**Strain normal to the plane of Te (P3_121) as a function of biaxial strain in the (10-10) plane**

At which biaxial strain in the (10-10) plane does the strain normal to the plane of Te (P3_121) come to -1.682 %, within 0.200 %? Runs with PBE in VASP were made to find out. No runs were possible between or beyond the listed settings, which were -1.5, -0.75, +0.75 and +1.5 %.

A first run at -1.5 % gave 1.867 %.
So far the value had been too high. It is known that a crystal that is stretched in a plane usually gets thinner across it. On that basis -0.75 % was chosen next, and it gave 0.891 %.
A straight line through the last two runs reached the target at about +1.23 %. The nearest setting available, +1.5 %, gave -1.673 %.
The result fell within the tolerance, and no further runs were needed.